Calculations with CHGNet 0.3.0 in the chgnet package show at which biaxial strain in the (100) plane the density of SiGeC14 (Imm2) comes to 4.05 g/cm³, within 0.01 g/cm³. We can compute results at -0.75, 0, +0.75 and +1.5 %, and at no other setting.

A first run at -0.75 % gives 4.14 g/cm³.
The current result is too high. Because stretching a crystal usually lowers its density, the search turned to +0.75 %, which gave 4.05 g/cm³.
This meets the target of 4.05 g/cm³ within the tolerance. The search ends after two runs.